This section determines the biaxial strain in the (0001) plane required for Mo2TeSe2S (P3m1) to reach a density of 6.567 g/cm³ within 0.020 g/cm³. All runs were performed in VASP at the rev-vdW-DF2 level. Of all conceivable settings, runs are possible only at 0, +1, +2 and +3 %.

Starting at 0 % gave 6.766 g/cm³. It is known that stretching a crystal usually lowers its density. Because the current value is too high, +1 % was chosen next, and it yielded 6.663 g/cm³. A linear estimate from the last two results places the target near +1.9 %. The closest available setting is +2 %, which gave 6.563 g/cm³. With this result inside the tolerance, the search was concluded after three runs.